# Searching crystals of space group Pmm2 for the desired density

The aim here is to find which of 10 crystals of space group Pmm2 has a density of 7.132 g/cm³ within 0.300 g/cm³, calculating the density with PBE in SIESTA for one candidate at a time. For every candidate, the table below gives the mean atomic mass, which was known beforehand.

```
candidate  mean atomic mass (u)
In3Au4Sn                 156.38
Ti2V3Mo3                  67.05
Ti2V2CN3                  31.46
CdAg2Pb                  133.84
Ni2PtSi                   85.14
TlCdAg2                  133.13
Au6GeSn                  171.64
ZrTa3Ge4                 115.57
La2Al3Pb                  94.33
ZrTi2VSi4                 43.78
```

Among crystals of space group Pmm2, a higher mean atomic mass has mostly gone along with a higher density in earlier results, which served as a guide in this search.

Starting with ZrTi2VSi4, the calculation yields 4.670 g/cm³. As the result falls short of the target, Ti2V3Mo3, with a higher mean atomic mass of 67.05 u, is calculated next and gives 7.334 g/cm³. This crystal meets the target within the tolerance and ends the search.